Search over thickness of a film with (11-20) faces for a chosen work function of TiMoN2 (P-6m2)

For TiMoN2 (P-6m2) I look for the thickness of a film with (11-20) faces that brings the work function to 3.915 eV, give or take 0.009 eV, using PBEsol in Quantum ESPRESSO. My calculations are restricted to 4.3, 5.7, 7.1 and 8.5 Å, so the answer has to come from those runs.

At 5.7 Å the first run gives 4.042 eV. Too high, and the direction is unknown after one run. Second run at 7.1 Å: 4.078 eV. The value moved away from the target, so I switch to the other side, 4.3 Å, and get 3.910 eV. This is close enough to 3.915 eV, and the search ends.